# Finding the biaxial strain in the (10-10) plane at which FeNiO3 (R-3) reaches a target mean nearest-neighbour distance

The goal is a mean nearest-neighbour distance of 1.8960 Å for FeNiO3 (R-3), within 0.0008 Å, by adjusting the biaxial strain in the (10-10) plane. The runs below were done with PBE in VASP. Runs can be set up at -1, 0, +1 and +2 %, but not at any setting other than these.

Starting at 0 %, the calculation gives 1.8915 Å. So far the result is too low, and because stretching a crystal usually moves its atoms apart, the search moves to +2 %. That run gives 1.8988 Å. The linear estimate from the last two runs is about +1.2 %. The nearest setting I can use is +1 %, and it gives 1.8955 Å. This is within tolerance. The answer is +1 %, with 1.8955 Å against the target of 1.8960 Å, found in three runs.